For Li3PSe2S2 (P-42_1m), we look for the thickness of a film with (100) faces that brings the mean nearest-neighbour distance to 2.2693 Å, allowing a tolerance of 0.0010 Å. Each run is a SevenNet-l3i5 calculation in SevenNet. The settings open to us are limited to 6.2, 9.2, 12.3 and 15.4 Å, so only these can be considered.

We start with 9.2 Å and obtain 2.2581 Å.

Since the result is too low and one run does not show which way to move, a second run follows at 15.4 Å. It yields 2.2699 Å.

The result is within the tolerance of the target value, so no further runs are needed. In total the search took two runs.